### Electron affinity of LiAgF2 (Pmn2_1) as a function of thickness of a film with (100) faces

The task is to find the thickness of a film with (100) faces at which the electron affinity of LiAgF2 (Pmn2_1) reaches 4.63 eV, within 0.04 eV. rSCAN calculations in GPAW provide the answer. The crystal structures come from an earlier relaxation with PBE. We can run calculations only at 4.7, 6.3, 7.8 and 9.4 Å.

At 4.7 Å, the first run yields 4.04 eV. The first run takes the outermost setting and undershoots the target. With settings available on one side only, 7.8 Å comes next and produces 4.63 eV. That meets the target of 4.63 eV within the tolerance, and the search stops.